We look for the biaxial strain in the (100) plane at which GaInAsP (Pm) has a volume per atom of 23.29 Å³. A deviation of up to 0.04 Å³ is accepted. Each run is an LDA calculation with VASP 6.6.1. Runs can be done at -1.2, 0, +1.2 and +2.4 % and nowhere else. Any answer has to come from one of these settings.

Run 1 is at +1.2 % and gives 23.58 Å³. So far the result is too high. From physics, stretching a crystal usually gives it more volume. The next setting is chosen on the side this points to. 0 % gives 23.32 Å³. The result falls within the tolerance. The search is done, with two runs in total.